For In2SbAs (P3m1), the pressure required to bring the volume per atom to 30.73 Å³, within 0.10 Å³, was established by a series of r2SCAN calculations with GPAW. The available settings are restricted to 0, 1.5, 3 and 4.5 GPa.

The first calculation, performed at 0 GPa, yielded 31.59 Å³. The value obtained so far was too high. Since pressure lowers the volume per atom, the search moved to 1.5 GPa, which gave 30.72 Å³. This result agrees with the target within the tolerance, so that no further runs were required.